Which strain along [111] under uniaxial stress brings the volume per atom of HfN (rock salt) to 11.02 Å³, within 0.01 Å³? Calculations with LDA in ABINIT 10.8.3 can answer this. Calculations can only be run at the following settings: -0.8, 0, +0.8 and +1.6 %.

At 0 %, the calculation gives 10.99 Å³. At this point the result is too low. It is known that stretching a crystal usually gives it more volume, so the search moves to +0.8 %. This gives 11.02 Å³. With the result inside the tolerance, the search stops at this point.